**Finding the biaxial strain in the (001) plane at which ZnS (zinc blende) reaches a target band gap**

The aim is to find the biaxial strain in the (001) plane at which ZnS (zinc blende) has a band gap of 3.57 eV, to within 0.02 eV. I use GLLB-SC in GPAW. Before these calculations, all structures were relaxed with PBEsol. The settings I can compute are limited to -1.5, 0, +1.5 and +3 %.

I start at +3 % and obtain 3.43 eV. My first run used the setting at one end of the range, and its result came out too low. That leaves only settings on one side, so I ran +1.5 % next, which gives 3.58 eV. That is within the tolerance, so the search ends here. I estimate by interpolation that exactly 3.57 eV corresponds to about +1.60 %.